Among 12 crystals of space group I4/mmm, we look for a c-axis phonon-limited resistivity at 300 K of 17 μΩ cm, give or take 2 μΩ cm. The candidates are calculated one after another using PBEsol in the unnamed code. From earlier calculations we already know the Fermi velocity of each candidate:

```
candidate  mean Fermi velocity (×10⁵ m/s)
HfAu2                                 3.0
NbRe2                                 6.3
TiMo2                                 5.0
Ta2Ru                                 3.9
V2In                                  3.4
Ni2Si                                 6.4
Zr2Ag                                 4.2
NbSi2                                 6.8
VSi2                                  5.1
TaSi2                                 7.6
TaW2                                  8.3
TiW2                                  4.5
```

Earlier results for crystals of space group I4/mmm show that those with a higher Fermi velocity mostly have a lower c-axis phonon-limited resistivity at 300 K. We use this to guide the choice.

1. We start with NbSi2, whose c-axis phonon-limited resistivity at 300 K comes out as 14 μΩ cm.
2. Since the result is below the target, we pick a crystal with a lower Fermi velocity, namely Ni2Si (6.4 ×10⁵ m/s). It gives 4 μΩ cm.
3. With Ni2Si, the result went the wrong way, so the Fermi velocity clearly is not the whole story. We keep searching. We need to go up, so we try a lower Fermi velocity: VSi2 at 5.1 ×10⁵ m/s, which gives 12 μΩ cm.
4. Linear estimate from the last two results: a Fermi velocity of about 4.3 ×10⁵ m/s. The nearest remaining candidate is Zr2Ag, with 4.2 ×10⁵ m/s, and it gives 22 μΩ cm.
5. Drawing a straight line through the two latest results suggests a Fermi velocity of about 4.7 ×10⁵ m/s. The closest remaining candidate is TiW2 (4.5 ×10⁵ m/s), which gives 22 μΩ cm.
6. We need to come down, so we try a higher Fermi velocity: TiMo2 at 5.0 ×10⁵ m/s, which gives 16 μΩ cm.

That meets the target of 17 μΩ cm, and this crystal is the one we were after.